### Identifying a crystal with a specified volume per atom among crystals that contain titanium

We looked for a volume per atom of 14.518 Å³, within 0.400 Å³, among 10 crystals that contain titanium. One candidate at a time was calculated with PBEsol in the unnamed plane-wave code. Each candidate is listed below with its known mean atomic mass.

| candidate | structure | mean atomic mass (u) |
|---|---|---|
| TiTaAlRh | P4mm | 89.7 |
| ZrTiSn2 | Pmn2_1 | 94.1 |
| TiAlCuW | F-43m | 80.6 |
| Sr2TiSnO6 | Fm-3m | 43.8 |
| ZrHfTiAlN | Amm2 | 71.7 |
| TiNbS4 | Cmmm | 44.8 |
| Ti4InGeC2 | P-6m2 | 50.4 |
| ZrTi2WSi8 | Amm2 | 49.6 |
| ZrTiWN3 | P3m1 | 60.8 |
| Ti2MoCN2 | P3m1 | 38.6 |

For crystals that contain titanium, earlier results indicate that the volume per atom is mostly larger where the mean atomic mass is higher. The choice of candidates follows this trend.

For the first candidate, ZrTiWN3, the volume per atom came out as 10.292 Å³. To raise the result, the next candidate needed a higher mean atomic mass. TiAlCuW, with 80.6 u, gave 14.421 Å³. It is therefore the crystal that was looked for. The search required two runs.